For InSe (P6_3/mmc), the biaxial strain in the (0001) plane was sought at which the band gap equalled 0.91 eV to within 0.04 eV. The runs used PBE+D3(BJ) in the unnamed code. Calculations could be carried out only at -4.5, -3, -1.5 and 0 %.

Starting at 0 %, the calculated value was 0.37 eV. A value that was too low came from the first run, which had used the setting at the end of the range. The search therefore continued with -1.5 % on the only side left, and this run gave 0.63 eV. From the last two runs, a linear estimate placed the target near -3.1 %. The nearest available setting, -3 %, gave 0.89 eV. The result lay close enough to the target of 0.91 eV, so the search stopped here.